We want to find the biaxial strain in the (10-10) plane at which AlGaPN (P3m1) has a maximum zone-centre phonon frequency without LO shift of 679 cm⁻¹, give or take 2 cm⁻¹. To find it, we run PBEsol in VASP 6.6.1. The set of possible runs is limited to -3, -2, -1 and 0 %.

We start at 0 % and get 664 cm⁻¹. So the opening run was at the edge of the range, and it gave too low a value. There is no room to go further out, which means every remaining candidate is on one side. We take −2 % next and get 692 cm⁻¹. Using a straight line through the two latest runs, we'd expect the target at about −1.1 %. We run the nearest setting, −1 %, and get 678 cm⁻¹. This is close enough to the target of 679 cm⁻¹, and we can stop.